### Search over strain along [001] under uniaxial stress for a target density in Fe2Co5Ni (P4/mmm)

Calculations with PBEsol in VASP 6.6.1 are used to find the strain along [001] under uniaxial stress at which the density of Fe2Co5Ni (P4/mmm) equals 9.113 g/cm³ to within 0.006 g/cm³. The search is confined to -2, -1, 0, +1 and +2 %, since runs are possible at these settings only.

At 0 %, the first calculation yields 9.142 g/cm³.
Status: the value is too high. It is known that stretching a crystal usually lowers its density. Setting +1 % lies on the side this indicates, and its result is 9.109 g/cm³.
That meets the target of 9.113 g/cm³ within the set tolerance, so no further runs are needed.
An interpolation between the runs places exactly 9.113 g/cm³ at about +0.88 %.